The question here concerns Al2O3 (R-3c): what share of O replaced by Br brings its lattice parameter c to 15.783 Å, give or take 0.100 Å? Calculations with r2SCAN, carried out in the unnamed plane-wave code, provide the answer. A run is possible at each of 0, 2.38, 4.17 and 16.67 %, and these are the only settings we can use.

Starting at 2.38 %, we obtain 13.169 Å. So far the value is below the target. To learn which way to go, we make a second run at 0 %, and it returns 12.995 Å. That step was in the wrong direction, and a run on the other side, at 4.17 %, yields 13.300 Å. The previous step moved toward the target without reaching it. We therefore continue to 16.67 %, where the result is 15.823 Å. With this result inside the tolerance, the search stops, having taken four runs in total. By interpolating between the results, we estimate that 15.783 Å exactly would correspond to about 16.47 %.

For reference, every run discussed so far is collected in the following table, in the order in which it was carried out.

| share replaced (%) | c (Å) |
|---|---|
| 2.38 | 13.169 |
| 0 | 12.995 |
| 4.17 | 13.300 |
| 16.67 | 15.823 |